The task is to find the strain along [110] under uniaxial stress at which ZrN (rock salt) has a maximum zone-centre phonon frequency without LO shift of 459.9 cm⁻¹, within 1.0 cm⁻¹. Calculations with SevenNet-l3i5, run in SevenNet 0.13.0, provide the answer. The available runs cover -2.4, -1.6, -0.8 and 0 % and nothing in between.

The search opens at 0 %, where the result is 452.3 cm⁻¹.

With the first run at an extreme setting already falling short, the search can move in one direction only. It continues with −0.8 % and obtains 460.4 cm⁻¹.

This result falls inside the tolerance, and the search stops here.